The mean nearest-neighbour distance of W3Si4Ge2 (C2/m) depends on the thickness of a film with (001) faces. The setting at which it reaches 2.5614 Å, within 0.0030 Å, is located here by calculations with PBEsol in GPAW 26.7.0. It should be understood that results can be obtained solely at 4.5, 9, 13.5 and 18 Å.

A first calculation at 9 Å yields 2.5421 Å.

The result lies below the target. To establish which way to move, a second run is made at 13.5 Å, yielding 2.5608 Å. It agrees with the target of 2.5614 Å within the tolerance, which concludes the search.